**Selecting one of the crystals of space group P312 by its elastic constant C11**

This section looks for an elastic constant C11 of 461.18 GPa among 9 crystals of space group P312, with a tolerance of 9.00 GPa. Calculations use PET-OMAD-S in UPET and are done one by one.

The formation energy of each candidate is known from earlier calculations:

```
candidate  formation energy (eV/atom)
NbAl7Rh3W                      -0.397
V6AsN2                         -0.625
TiAl7Rh3W                      -0.427
V6BiN2                         -0.254
Al10WMo                        -0.185
Ta6CN2                         -0.959
ZrHfMo4N6                      -0.925
V6PN2                          -0.813
TaAl7Rh3W                      -0.382
```

The choice is guided by earlier results for crystals of space group P312. In these, the elastic constant C11 is mostly lower where the formation energy is higher.

TiAl7Rh3W is calculated first. The elastic constant C11 is 227.28 GPa.

To bring the value up, a crystal with a lower formation energy is chosen. This is ZrHfMo4N6 (-0.925 eV/atom), which gives 462.53 GPa.

That is within the tolerance, so this crystal is the one sought. The search took two runs.